Using PBEsol in VASP, the thickness of a film with (111) faces was adjusted from run to run to bring the mean nearest-neighbour distance of LaB6 (Pm-3m) to 1.832 Å, within 0.001 Å. The available settings are limited to 4.8, 7.2, 9.5 and 11.9 Å.

Starting at 4.8 Å, the value obtained is 1.809 Å. An undershoot at the very first run, which used the outermost setting, leaves a single direction open. Moving one step in that direction, to 7.2 Å, gives 1.827 Å. The last step went in the right direction but not far enough, so the next run is at 11.9 Å, further on. It gives 1.832 Å. The result falls within the tolerance, which completes the search.